The question is which of 15 crystals that contain scandium reaches an effective hole mass of 0.825 mₑ, within 0.060 mₑ. I compute the candidates one by one with mBJ in VASP 6.6.1. The crystal structures had been relaxed with r2SCAN before these calculations. Earlier calculations provide the band gap for each candidate, as follows.

```
candidate                  band gap (eV)
LaSc3Bi2O9 (Cm)                     3.22
LaScO3 (cubic perovskite)           2.92
Sc2AlGaS6 (Cm)                      1.42
YScAl2O6 (P-3m1)                    5.42
Sc3InO6 (Cm)                        5.01
MgSc4ZnSe8 (F-43m)                  1.44
MgScGaO4 (R3m)                      5.34
ScAlSnPbO6 (R3)                     3.45
Sc4GaIn3N8 (Pm)                     2.16
LaScZnO4 (I4mm)                     1.28
YScAlN3 (P3m1)                      1.26
La2LuScO6 (R3)                      4.53
Sc6AlGa3N10 (Amm2)                  1.42
Sc2AlGa2N5 (C2/m)                   2.19
ScGa5N6 (R3)                        3.39
```

I chose candidates with this in mind: among crystals that contain scandium, earlier results show that the effective hole mass is mostly larger where the band gap is larger. Starting with YScAlN3, I obtain an effective hole mass of 0.504 mₑ. Too low, so next comes Sc4GaIn3N8 with a larger band gap of 2.16 eV, giving 0.585 mₑ. A linear estimate gives a band gap of about 4.83 eV. The nearest remaining candidate is Sc3InO6 with 5.01 eV, and its result is 2.977 mₑ. A linear estimate from the last two results points to a band gap near 2.45 eV. The closest remaining candidate is Sc2AlGa2N5, at 2.19 eV, which gives 0.701 mₑ. That is too low, so I take a crystal with a larger band gap next: LaSc3Bi2O9, with 3.22 eV. It gives 1.570 mₑ. Since the value is above the target, I choose LaScO3, whose band gap is smaller at 2.92 eV. Its result is 0.858 mₑ. It matches the target of 0.825 mₑ, so the search ends with this crystal.